Finding the share of W replaced by Ti that gives W (bcc) the density of states near the Fermi level we want

At what share of W replaced by Ti does the density of states near the Fermi level of W (bcc) reach 2.004 states/eV per atom, to within 0.070 states/eV per atom? In this example we answer that question with PBEsol calculations in GPAW. We are limited to a fixed set of settings here, namely 0, 25, 50, 75 and 100 %, so no other values can be chosen.

Starting at 50 %, we obtain 1.430 states/eV per atom. That is too low, and a single run cannot tell us which way to go, so we make a second run at 0 %. It gives 0.482 states/eV per atom. A straight line through the last two runs reaches the target at about 80 %. The nearest setting available is 75 %, which gives 1.803 states/eV per atom. The direction was right and the step too small, so we try 100 % next. It gives 2.177 states/eV per atom. Neither 75 % nor 100 % gives a result within the tolerance, even though the target of 2.004 states/eV per atom lies between them and they are adjacent settings. The closest result is 2.177 states/eV per atom, from 100 %. If we join the two results with a straight line, the target is reached at about 88 %.